We determine at what strain along [0001] under uniaxial stress the density of Cr2CN (P-6m2) comes to 6.726 g/cm³ within a tolerance of 0.007 g/cm³. The calculations are carried out with PBE in VASP. Only the settings -4.5, -3, -1.5 and 0 % are admissible in the runs, which means that the search proceeds over these values alone.

The search opens with a run at −3 %, which gives 6.686 g/cm³. As the current result is too low and stretching a crystal usually lowers its density, the search continues on the side this indicates, with −4.5 %. That run gives 6.730 g/cm³. The result therefore agrees with the target of 6.726 g/cm³ within the tolerance, and no further runs are needed. An interpolation between the calculated points indicates that the value would equal 6.726 g/cm³ at roughly −4.36 %.